Which biaxial strain in the (100) plane gives AlGa2As2P (I-4m2) a mean nearest-neighbour distance of 2.412 Å within 0.002 Å? Runs with PET-OMAD-S in UPET answer this. Only the settings -3.6, -2.4, -1.2 and 0 % are available for runs.

First run at −3.6 % gives 2.365 Å.

Current value: too low. Because stretching a crystal usually moves its atoms apart, the search moves to −1.2 % and obtains 2.395 Å.

A straight line through the last two runs reaches the target at about +0.2 %. The nearest available setting, 0 %, gives 2.412 Å.

The search is complete after three runs, as this result lies within tolerance.